This entry records a search for the strain along [111] under uniaxial stress at which Al3Co (Cu3Au type) attains a uniaxial stress of -3.1 GPa to within 0.6 GPa, using r2SCAN in VASP. For this question the available runs cover -3, -1.5, +1.5 and +3 % only.

At -3 %, the starting point, the calculation yields -7.3 GPa. So far the result is too low. It is known that more stretching needs more tensile stress, so +1.5 % is the natural next step, and it gives 2.9 GPa. A linear estimate from the last two results puts the target near -1.1 %, so the next run is at -1.5 %, the closest setting available, and gives -3.3 GPa. With this the result falls inside the tolerance, so no further runs are needed.